The pressure that gives AlGa2In2P5 (R3m) a chosen mean nearest-neighbour distance

At which pressure does the mean nearest-neighbour distance of AlGa2In2P5 (R3m) reach 2.4127 Å? A deviation of 0.0008 Å is allowed. The runs use MACE-MPA-0 in MACE. The settings at which a calculation may be performed are restricted to 0, 0.5, 1 and 1.5 GPa.

The search begins at 0 GPa. There the value is 2.4224 Å. So far the result was too high. It is known that pressure usually brings the atoms closer together. That pointed to 0.5 GPa as the next setting. The run gave 2.4173 Å.

Draw a straight line through the last two results. It meets the target near 0.95 GPa. The closest setting is 1 GPa, which gives 2.4123 Å. The target is 2.4127 Å, and this is within the tolerance. We stop here.

Here are all the runs described above. They are listed in the order they were made.

| pressure (GPa) | mean nearest-neighbour distance (Å) |
|---|---|
| 0 | 2.4224 |
| 0.5 | 2.4173 |
| 1 | 2.4123 |